## The pressure at which CdTe (rock salt) reaches the density I was after

My question here is simple: what pressure brings the density of CdTe (rock salt) to 7.55 g/cm³, give or take 0.03 g/cm³? To find out, I ran PBE+D3(BJ) calculations in the unnamed code. The settings available to me were limited to -2, -1, 0, 0.3, 0.7, 1.5, 3, 5, 7.5 and 10 GPa.

I started at 0 GPa and got 7.30 g/cm³. So far the value was too low. It is well established that pressure raises the density, so the next setting to try was 3 GPa, and it gave 7.66 g/cm³. A straight line through the last two runs reaches the target at about 2.08 GPa. The nearest setting available is 1.5 GPa, and it gives 7.49 g/cm³. So the target of 7.55 g/cm³ cannot be hit with the settings on offer. It lies between the results for the neighbours 1.5 GPa and 3 GPa, neither within the tolerance. The best of the two is 1.5 GPa, with 7.49 g/cm³. If the value changed in a straight line between them, it would reach the target at about 2.03 GPa.